Finding the right strain along [010] under uniaxial stress for the volume per atom of ReWMo2S8 (Pmm2)

The aim was a volume per atom of 17.41 Å³ for ReWMo2S8 (Pmm2), within 0.04 Å³, by adjusting the strain along [010] under uniaxial stress. All runs were rev-vdW-DF2 calculations in VASP. We can run at -2.4, -1.2, 0, +1.2 and +2.4 %, but not at anything in between or beyond those.

A first calculation at 0 % came out at 17.80 Å³. So far the value had come out too high. As stretching a crystal usually gives it more volume, the sensible next step was -2.4 %, and that run gave 17.43 Å³. That falls within the tolerance, so no further runs were needed.